Which of the 13 crystals of space group P4/mmm has a Young's modulus of 153 GPa, within 6 GPa, is found by calculating candidates in turn with SevenNet-0 in SevenNet. Earlier calculations give the volume per atom for each candidate, as listed below.

\begin{tabular}{lr}
\hline
candidate & volume per atom (Å³) \\
\hline
CaCuSe2 & 23.20 \\
CeLuSn6 & 26.15 \\
TaCo2Ag & 13.87 \\
Ca2VNiO6 & 11.11 \\
Mg6GaSn & 21.71 \\
ZrHfGe2O6 & 13.92 \\
Al5CoNi4 & 11.94 \\
Sc3GaN4 & 11.04 \\
Fe5CoCuPt & 12.36 \\
Cd3BN3 & 13.94 \\
MnFeNi6 & 11.16 \\
Fe2Rh2N & 11.96 \\
Th2SiGeTe2 & 27.10 \\
\hline
\end{tabular}

Among crystals of space group P4/mmm, a larger volume per atom has mostly gone with a lower Young's modulus in earlier results. The search uses this as a guide. For Sc3GaN4, the first candidate, the calculated Young's modulus is 316 GPa. Since the value exceeds the target, we move to a larger volume per atom and take CaCuSe2, whose volume per atom is 23.20 Å³. The result is 27 GPa. The last result is too low, so the next candidate has a smaller volume per atom: TaCo2Ag, with 13.87 Å³. It gives 117 GPa. Too low. Next is a crystal with a smaller volume per atom, namely MnFeNi6 (11.16 Å³), which gives 156 GPa. The tolerance is met, and the search ends with this crystal.